## Selection of crystals that contain titanium by formation energy

Starting from 11 crystals that contain titanium, candidates were calculated one by one with SevenNet-l3i5 in SevenNet to find one with a formation energy of −2.67 eV/atom, within 0.10 eV/atom.

Earlier calculations had already given the mean nearest-neighbour distance for every candidate, as shown in the following table.

```
candidate  structure  mean nearest-neighbour distance (Å)
TiCrN2          Pmm2                                2.055
HfTi4CrN6       P3m1                                2.119
HfTiO4        I4_1/a                                1.906
TiNbSi4         F222                                2.569
RbTiCuN2       P-4m2                                2.230
TiSi3O8         C222                                1.803
TiSi3O8         Immm                                1.794
Ti2VWSi4        Pmm2                                2.566
HfTiSi2       P2_1/m                                2.539
TiO2        P6_3/mmc                                1.821
HfTiMo2         P2/m                                2.739
```

Among crystals that contain titanium, a larger mean nearest-neighbour distance mostly went with a higher formation energy in earlier results, and the search made use of this.

First, RbTiCuN2 was calculated, giving −0.47 eV/atom.

The result was above the target, and the next candidate was chosen with a smaller mean nearest-neighbour distance. This was TiSi3O8 (Immm) (1.794 Å), which gave −2.65 eV/atom.

The search ended here, since this crystal was the one being looked for.